Finding the strain along [100] under uniaxial stress that gives Ge3C (P-4m2) a desired volume per atom

For Ge3C (P-4m2), we searched for the strain along [100] under uniaxial stress that brings the volume per atom to 17.467 Å³, allowing a deviation of 0.010 Å³, using PBE as implemented in GPAW 26.7.0. Runs are available at -2, -1, 0, +1 and +2 % and at no other settings.

Our first calculation was done at 0 %. It yields 17.578 Å³.

The value so far is too high. Since stretching a crystal usually gives it more volume, the next run moved to −2 %, which gave 17.436 Å³.

Between −2 % and 0 % the result passes the target. A run at −1 %, within that range, gives 17.505 Å³.

We could not find a setting within the tolerance of the target. The neighbouring settings −2 % and −1 % give results on either side of 17.467 Å³, and −2 % is the closer one at 17.436 Å³. A linear estimate between them reaches the target near −1.6 %.